# Pressure needed for TaC (rock salt) to reach a target density

Calculations with r2SCAN in the unnamed plane-wave code were run to find the pressure that brought the density of TaC (rock salt) to 14.823 g/cm³ within 0.030 g/cm³. Only the settings 0, 5, 10 and 15 GPa were available for runs.

Run one was done at 0 GPa and gave 14.424 g/cm³. Because pressure raises the density, and because the value so far was too low, the search continued with 10 GPa. This run gave 14.831 g/cm³.

The result met the target of 14.823 g/cm³ within the tolerance, so no further runs were made. The runs, interpolated, gave about 9.80 GPa as the setting for exactly 14.823 g/cm³.